Setting the lattice parameter c of Zn2TeSe (P-4m2) by share of Se replaced by S

Target: a lattice parameter c of 5.847 Å for Zn2TeSe (P-4m2), within 0.007 Å. Setting: share of Se replaced by S. Method: PET-OMAD-S in UPET. Runs can be done only at 0, 25, 50, 75 and 100 %, and at no other settings.

The search opens with a run at 100 %. The result is 5.714 Å. Run one used an extreme setting, and its value was too low. That leaves settings on one side only, and 75 % comes next, giving 5.747 Å. Since the last step helped but fell short, we continue to 25 %. The result is 5.812 Å. Right direction, but still short of the target. The next run is further along, at 0 %, and gives 5.845 Å. This result is within tolerance, and the search is done.